The target was a volume per atom of 11.823 Å³, within 0.005 Å³, for ZnO (zinc blende), to be reached by choosing the strain along [110] under uniaxial stress. The calculations were done with PBEsol in Quantum ESPRESSO 7.5. The settings open to the runs were limited to -2.4, -1.2, 0, +1.2 and +2.4 %.

At -1.2 %, the first result was 11.743 Å³. At this point the result was too low. It is known that stretching a crystal usually gives it more volume, so the search moved to 0 %. This gave 11.780 Å³. A linear estimate from the last two runs put the target at about +1.4 %, so the next run was at +1.2 %, the closest setting available. It gave 11.812 Å³. The last step went the right way but not far enough, so the next run was at +2.4 %, further on. It gave 11.837 Å³. The search closed with no setting inside the tolerance. The results for +1.2 % and +2.4 %, two neighbouring settings, lay on either side of 11.823 Å³. Of these, +1.2 % was closer, giving 11.812 Å³. A linear estimate put the target at roughly +1.7 %.